Which pressure gives ZrC (NiAs type) a density of 6.94 g/cm³? A deviation of up to 0.02 g/cm³ is accepted. The density is calculated with PBE in CP2K. The choice of setting is limited to 0, 5, 10 and 15 GPa.

A first calculation at 0 GPa gives 6.52 g/cm³. The value so far is too low. Since pressure raises the density, the next setting is 10 GPa. It gives 6.80 g/cm³. By a linear estimate, the target lies at about 15.0 GPa. The closest available setting is 15 GPa, and it gives 6.93 g/cm³. The target is 6.94 g/cm³, and this result lies within the tolerance. We stop here.